We are looking among 10 sheets that contain molybdenum for one with an ionisation energy of 5.3 eV, to within 0.1 eV. Each candidate is calculated separately with PBE+D3(BJ) in VASP.

From earlier calculations we already know the mean nearest-neighbour distance of every candidate. Here they are:

| candidate | form | mean nearest-neighbour distance (Å) |
|---|---|---|
| MoTeS | 4 layers | 2.52 |
| WMoSe4 | 3 layers | 2.53 |
| WMo2S6 | single layer | 2.40 |
| MoSeS | single layer | 2.45 |
| CdMoTeO6 | 2 layers | 1.88 |
| WMoTe2Se2 | single layer | 2.61 |
| MoTe2 | single layer | 2.73 |
| WMo3S8 | single layer | 2.40 |
| WMoSe3S | 2 layers | 2.47 |
| W2MoSe2S4 | single layer | 2.43 |

Earlier results for sheets that contain molybdenum show that those with a larger mean nearest-neighbour distance mostly have a lower ionisation energy. We use this to guide the choice among the candidates.

1. We start with WMoSe4, which gives 4.9 eV.
2. Below target, so we go to W2MoSe2S4, whose mean nearest-neighbour distance is smaller at 2.43 Å. Result: 5.5 eV.
3. A linear estimate from the last two results points to a mean nearest-neighbour distance of about 2.46 Å. The closest remaining candidate is MoSeS, at 2.45 Å. It gives 5.5 eV.
4. That is too high, so next we take a crystal with a larger mean nearest-neighbour distance: MoTeS, whose mean nearest-neighbour distance is 2.52 Å. It gives 5.1 eV.
5. Fitting a straight line to the last two results gives an estimated mean nearest-neighbour distance of 2.49 Å. WMoSe3S, at 2.47 Å, is the best match left. It yields 5.3 eV.

That is close enough to 5.3 eV, and this crystal is the one we were after.